Target density of LaSi (Pnma): search over pressure

At which pressure does the density of LaSi (Pnma) reach 5.58 g/cm³, within 0.02 g/cm³? This is determined by calculations with PET-OMat-S in UPET. No settings other than 0, 1, 2, 3 and 4 GPa were considered in the calculations.

The value obtained in the first run, at 4 GPa, is 5.72 g/cm³.

The next run used 2 GPa, which gave 5.57 g/cm³. This setting was chosen on the side indicated by physics, since pressure raises the density and the preceding value was too high.

This value lies within the tolerance, so the search was concluded after two runs.